The task is to find out at which biaxial strain in the (001) plane the density of PbF4 (I4/mmm) equals 6.259 g/cm³, within 0.008 g/cm³, using calculations with rev-vdW-DF2 in VASP. Only the settings 0, +0.5, +1 and +1.5 % can be used for the runs, so we have to pick from this list.

The calculation at 0 % comes first and gives 6.318 g/cm³.

The value so far is too high. Since stretching a crystal usually lowers its density, the next run uses +0.5 %, and it gives 6.261 g/cm³. This result is within the tolerance, and we are done after two runs.